Screening of crystals that contain aluminium by formation energy

Among 8 crystals that contain aluminium, the one with a formation energy of -0.546 eV/atom, within 0.020 eV/atom, was sought. The formation energy was calculated for one candidate at a time with PBEsol in VASP 6.6.1. For all candidates, the mean atomic mass is known in advance, as listed below.

| candidate | structure | mean atomic mass (u) |
|---|---|---|
| AlGa2Sb3As4P2 | Cm | 74.4 |
| Al2GaInN4 | P2/m | 36.8 |
| RbAlH8N4 | P4/n | 12.6 |
| Al2GaSb3 | Cm | 81.5 |
| AlGa2InP4 | I-42m | 50.6 |
| AlCu2Ru | Heusler | 63.8 |
| Sc2Al2GaP5 | Imm2 | 36.8 |
| ZrHfAl3C4 | P-6m2 | 44.3 |

The selection was guided by earlier results for crystals that contain aluminium, in which a higher mean atomic mass is mostly accompanied by a higher formation energy. First, RbAlH8N4 was calculated, yielding a formation energy of -0.585 eV/atom. This result is too low, so a candidate with a higher mean atomic mass was taken next: Al2GaInN4, with a mean atomic mass of 36.8 u. It gave -0.596 eV/atom. The result for Al2GaInN4 moved away from the target, contrary to the rule of thumb, so the mean atomic mass does not alone determine the outcome. The search was continued. A crystal with a higher mean atomic mass was needed after this low value, and ZrHfAl3C4, at 44.3 u, was calculated, giving -0.537 eV/atom. The target is met by ZrHfAl3C4, at -0.537 eV/atom.